The task is to find the biaxial strain in the (100) plane at which HfPtSe4 (P2/m) has a strain normal to the plane of 1.2 %, within 0.3 %. The calculations are carried out with PBE+D3(BJ) in VASP. The runs are restricted to -3, -1.5, +1.5 and +3 %, and no other settings can be used.

The first run, at +3 %, gives -3.0 %. The current value is too low, and a crystal that is stretched in a plane usually gets thinner across it. This points towards -1.5 %, where the result is 1.3 %.

That is within the tolerance, so the search finishes after two runs. If we interpolate between the runs, exactly 1.2 % corresponds to about -1.40 %.